### Search among crystals of two elements for a crystal with a given mean nearest-neighbour distance

Among 9 crystals of two elements, a crystal with a mean nearest-neighbour distance of 2.155 Å, within 0.040 Å, was sought. Candidates were calculated one after another using PET-MAD-S 1.6+D3(BJ) in UPET 0.3.1.

The candidates and their known mean atomic mass were as follows.

```
candidate  structure  mean atomic mass (u)
HfO2        P4_2/nmc                  70.2
PF5         P6_3/mmc                  21.0
GaS         P6_3/mmc                  50.9
RbN3          P4/mmm                  31.9
In2Se3          Pnma                  93.3
ZrS2          P2_1/c                  51.8
SiS2            Ibam                  30.7
YF3        ReO3 type                  36.5
TiO2           Fd-3m                  26.6
```

In earlier results for crystals of two elements, a larger mean nearest-neighbour distance was mostly found where the mean atomic mass was higher. This trend guided the search.

For the first candidate, GaS, the calculated mean nearest-neighbour distance was 2.327 Å.

The result was above the target, so the next candidate had a lower mean atomic mass. This was RbN3 (31.9 u), which gave 1.650 Å.

Since the last result fell short of the target, YF3 was tried next, as its mean atomic mass of 36.5 u was higher. It gave 2.171 Å.

With a result within the tolerance around the target of 2.155 Å, this crystal was taken as the match after three runs.